Find the biaxial strain in the (001) plane that brings the strain normal to the plane of LiZnP (half-Heusler) to -1.12 % within 0.10 %. Calculations use PBEsol in VASP. We may carry out runs at -2, -1, +1 and +2 % and at no intermediate or additional settings.

Run 1 at -2 %: 1.17 %. So far the result is too high, and a crystal that is stretched in a plane usually gets thinner across it. This points to +1 %, where we obtain -0.55 %. A straight line through the last two runs reaches the target at about +2.0 %. The nearest available setting is +2 %, which gives -1.07 %. This is within the tolerance of the target, so the search ends here.